At which strain along [0001] under uniaxial stress does the uniaxial stress of CdS (wurtzite) come to −0.7 GPa, within 0.1 GPa? Calculations with LDA in CP2K are used to answer this. No runs can be made at settings other than -2, -1, +1 and +2 %.

At +1 %, the first calculation gives 0.7 GPa. The next run uses −2 % and gives −1.3 GPa. It was chosen because the value so far is too high and more stretching needs more tensile stress. From a straight line through the two latest points, the target lies at about −1.1 %. At −1 %, the nearest setting, the result is −0.7 GPa. This run is within the tolerance. No further settings are tried.